The aim is to find which of 13 crystals of three elements has a mean nearest-neighbour distance of 2.18 Å within 0.03 Å. Calculations with PET-MAD-S 1.6 in UPET treat the candidates one after the other.

The following table gives the known mean atomic mass of each candidate.

| candidate | structure | mean atomic mass (u) |
|---|---|---|
| Si8Ge7C | Pm | 46.6 |
| Sc3InC | Pm-3m | 52.3 |
| ZrW2N3 | Cmc2_1 | 83.5 |
| Ga3AsP2 | I-4m2 | 57.7 |
| Zr2MoN | P6_3/mmc | 73.1 |
| SrCaF4 | R-3m | 33.9 |
| LiAlH4 | P-43m | 6.3 |
| CdHgS2 | Pca2_1 | 94.3 |
| Hf3TiO8 | I-42m | 59.3 |
| Si8GeC7 | Pm | 23.8 |
| ZrNb4N5 | Immm | 53.3 |
| Al3InN4 | Cm | 31.5 |
| Ta2GeSn | P3m1 | 138.3 |

In earlier results for crystals of three elements, crystals with a higher mean atomic mass mostly show a larger mean nearest-neighbour distance. The search relies on this trend. Our first calculation, for Si8GeC7, gives 1.86 Å. The value falls short of the target. We therefore choose Hf3TiO8, whose mean atomic mass is higher at 59.3 u, and obtain 1.97 Å. From a straight line through the two most recent results, the target corresponds to a mean atomic mass of about 127.1 u. The closest remaining crystal is Ta2GeSn (138.3 u), with a result of 2.68 Å. A linear estimate from the last two results places the target near a mean atomic mass of 82.7 u. The nearest remaining candidate, ZrW2N3 with 83.5 u, yields 2.19 Å. With this result inside the tolerance, the search identifies this crystal and concludes after four runs.